We look for a crystal among 12 crystals of four elements with a Debye temperature of 252.1 K, to within 8.0 K. Each run covers one candidate, with MACE-MPA-0 in MACE.

Each candidate's mean atomic mass is known beforehand:

<table>
<tr><th>candidate</th><th>mean atomic mass (u)</th></tr>
<tr><td>Ba3ZrRu2O9 (P4/mmm)</td><td>56.62</td></tr>
<tr><td>AlIn3As3N (P3m1)</td><td>76.28</td></tr>
<tr><td>Al3GaIn2N6 (Cm)</td><td>38.70</td></tr>
<tr><td>Al4InAs2P3 (Imm2)</td><td>46.55</td></tr>
<tr><td>Ba4SnPbO8 (P2/m)</td><td>71.66</td></tr>
<tr><td>FeNiCuPd (Pmm2)</td><td>71.13</td></tr>
<tr><td>ZnCdNiO3 (Imm2)</td><td>47.41</td></tr>
<tr><td>MgZr2As3Cl (P4/mmm)</td><td>66.71</td></tr>
<tr><td>MgSnSeC (Aem2)</td><td>58.50</td></tr>
<tr><td>Mg2ZnCuO4 (Amm2)</td><td>30.19</td></tr>
<tr><td>TaAg2AsO6 (R-3)</td><td>56.76</td></tr>
<tr><td>AlGaInSb3 (Cm)</td><td>96.13</td></tr>
</table>

Earlier results for crystals of four elements show that those with a higher mean atomic mass mostly have a lower Debye temperature. This guides the choice. The first calculation, for Mg2ZnCuO4, gives 378.9 K. Too high. We move to a higher mean atomic mass and take ZnCdNiO3 (47.41 u), which gives 274.7 K. Since the value is too high, we pick Ba3ZrRu2O9, whose mean atomic mass is higher at 56.62 u. The result is 450.7 K. The result for Ba3ZrRu2O9 runs against the rule of thumb, showing that mean atomic mass is not the only factor. We continue. Since the value is too high, we pick AlGaInSb3, whose mean atomic mass is higher at 96.13 u. The result is 220.8 K. Too low. We move to a lower mean atomic mass and take AlIn3As3N (76.28 u), which gives 257.1 K. This is the crystal that was looked for, and the search ends.